## Screening films that contain indium by ionisation energy

The question is which of 11 films that contain indium comes within 0.020 eV of an ionisation energy of 5.310 eV. Calculations with LDA in GPAW 26.7.0 check one candidate at a time.

The mean nearest-neighbour distance of each candidate is known from earlier calculations and appears below.

```
candidate         crystal structure   film  mean nearest-neighbour distance (Å)
GaInSbAs(11-20)                 R3m  4.3 Å                                2.500
ScIn3Te4(100)                 I-42m  4.1 Å                                2.903
In3SbAsP(100)                  Imm2  8.6 Å                                2.583
InAs(11-20)                wurtzite  6.4 Å                                2.593
AlGa2In2As5(010)                 Cm  4.1 Å                                2.426
AlGaInAs3(11-20)               P3m1  8.1 Å                                2.452
InP(10-10)                 wurtzite  7.1 Å                                2.468
AlIn3As4(010)                    Cm  4.2 Å                                2.480
In2SbAs(11-20)                  R3m  8.8 Å                                2.641
AlIn2Sb3(11-20)                P3m1  4.5 Å                                2.674
InCuTe2(110)                  I-42d  8.7 Å                                2.543
```

For films that contain indium, earlier results link a larger mean nearest-neighbour distance to a lower ionisation energy in most cases. The search uses this to pick candidates.

1. For AlGa2In2As5(010), the first candidate, the calculation gives 5.431 eV.
2. The result exceeds the target. We move to a larger mean nearest-neighbour distance and pick GaInSbAs(11-20) (2.500 Å), which gives 5.239 eV.
3. From a straight line through the last two points, the target falls at a mean nearest-neighbour distance of about 2.473 Å. We take InP(10-10) (2.468 Å), the nearest one left, and get 5.319 eV.

This crystal is the one the search looks for, and the search ends after three runs.